A mean nearest-neighbour distance of 2.507 Å, within 0.001 Å, was sought for FeNi6Pt (P4/mmm) by varying the strain along [100] under uniaxial stress. All runs were performed with MACE-MPA-0 in MACE 0.3.16. Results can be obtained at 0, +1, +2 and +3 %, and at no other settings.

The first run, at +3 %, gave 2.498 Å. With the first run placed at the end of the range and its value found to be too low, the settings on one side were excluded. The calculation at +1 % followed and gave 2.507 Å. The value agrees with the target of 2.507 Å within the tolerance, and the search was therefore stopped after two runs.